We look for a crystal among 11 crystals that contain gallium with a minimum direct gap of 3.3 eV, to within 0.1 eV. Each candidate is calculated separately, using r2SCAN in VASP. The crystal structures were relaxed beforehand with PBEsol, a different method from the one used for these values.

The following table gives the known mean atomic mass of each candidate.

\begin{tabular}{lr}
\hline
candidate & mean atomic mass (u) \\
\hline
LiGaS2 (P3m1) & 35.2 \\
Sc2Zn2AlGaO8 (Pm) & 31.8 \\
Al2GaBAs4 (P3m1) & 54.3 \\
AlGa4AsP4 (Imm2) & 50.5 \\
Al2Ga3Sb3P2 (Imm2) & 69.0 \\
ScGaCu2O4 (C2/m) & 38.2 \\
NaGaTe2 (I4/mcm) & 87.0 \\
AlGa2As3 (Imm2) & 65.2 \\
GaHgSe2Br (P2/m) & 101.6 \\
Al2Ga5SbAs6 (R3m) & 69.6 \\
Al2GaBN4 (Cm) & 23.8 \\
\hline
\end{tabular}

Earlier results for crystals that contain gallium show that those with a higher mean atomic mass mostly have a smaller minimum direct gap. This guides which candidate to try next. First up is ScGaCu2O4, with a result of 1.7 eV. Since the value is too low, we pick Al2GaBN4, whose mean atomic mass is lower at 23.8 u. The calculation gives 3.9 eV. Fitting a straight line to the last two results places the target at a mean atomic mass of about 27.7 u. Sc2Zn2AlGaO8, at 31.8 u, is the closest of those left, and its result is 3.3 eV. Its result is within the tolerance, so the search stops here with this crystal as the answer.